Films with (010) faces screened by electron affinity

This search looked among 13 films with (010) faces for one with an electron affinity of 5.02 eV, within 0.10 eV. Candidates were calculated one after another using WC in GPAW. The crystal structures had been relaxed with PBEsol before these calculations.

For each candidate, the band gap from earlier calculations is given here.

| candidate | crystal structure | film | band gap (eV) |
|---|---|---|---|
| Cd3Se2S(010) | Imm2 | 19.1 Å | 0.994 |
| In3SbAsP(010) | Imm2 | 10.9 Å | 0.546 |
| Zn3CdO4(010) | Cm | 8.3 Å | 0.988 |
| MgCd2HgSe4(010) | Cm | 10.7 Å | 1.261 |
| GaIn2P3(010) | Imm2 | 18.2 Å | 1.013 |
| NaLiAl2O4(010) | C2/m | 7.1 Å | 3.181 |
| Ga3SbAsP(010) | Imm2 | 4.1 Å | 0.910 |
| Al2GaP3(010) | Imm2 | 5.8 Å | 0.484 |
| Si2GeN4(010) | P2_1/m | 7.4 Å | 0.986 |
| HfO2(010) | P2_1/c | 10.3 Å | 1.923 |
| ScAlInN3(010) | Imm2 | 8.9 Å | 1.602 |
| Ta2O5(010) | – | 13 Å, O at the surface | 0.740 |
| Sn2Pb3Te3Se2(010) | Imm2 | 12.5 Å | 0.529 |

The choice of the next candidate was guided by earlier results for films with (010) faces: in these, a larger band gap was mostly found together with a smaller electron affinity. The first candidate was HfO2(010), with an electron affinity of 1.70 eV. The value fell short of the target, so the search moved to a smaller band gap, taking Al2GaP3(010) (0.484 eV). It gave 5.06 eV. This crystal satisfied the target within the tolerance, and no further candidates were checked.